We sought the pressure at which the lattice parameter c of AlIn (R-3m) reaches 14.46 Å within 0.03 Å, using PBEsol calculations in GPAW. Calculations are available only at the following settings: 0, 2, 4 and 8 GPa.

The search started at 0 GPa with a result of 14.64 Å. Because pressure usually shortens the lattice parameters, a value that is too high indicates on which side the target lies. The next run was therefore made at 4 GPa and yielded 14.30 Å.

The straight line through the last two points meets the target at roughly 2.1 GPa. We therefore ran 2 GPa, the nearest available setting, and obtained 14.46 Å. The tolerance is thus satisfied, and the search terminates after three runs.